### Screening crystals that contain gallium by band gap

The task: among 12 crystals that contain gallium, find one with a band gap of 0.77 eV, within 0.09 eV. Each candidate is calculated in turn with PBEsol in Quantum ESPRESSO.

The table lists the known mean atomic mass of each candidate:

```
candidate             mean atomic mass (u)
Y2Ga3N5 (I4/mmm)                      45.7
Na2GaH4ClO4 (P4/nmm)                  18.3
Ga4In2AsP5 (Cm)                       61.5
Na3Ga2Tl3N6 (P-6)                     64.7
GaIn4Sb4As (R-3m)                    109.1
Al4GaAs2P3 (R3m)                      42.0
Al2Ga4AsP5 (P1)                       46.9
GaBAsP (P3m1)                         46.6
YAlGaN3 (Cc)                          37.9
AlGa4InSb6 (P3m1)                     95.9
Sc6GaInN8 (C2)                        35.4
ScGaN2 (P-6m2)                        35.7
```

Among crystals that contain gallium, a higher mean atomic mass mostly goes with a smaller band gap. Earlier results show this. We use it to pick the next candidate.

First up: Na3Ga2Tl3N6, with a band gap of 0.00 eV. This falls short. A lower mean atomic mass should help, so GaBAsP is tried. Its mean atomic mass is 46.6 u, its result 0.00 eV. Too low. We move to a lower mean atomic mass and pick Sc6GaInN8 (35.4 u). The result is 0.81 eV. The result matches 0.77 eV within the tolerance. The search among the crystals stops here.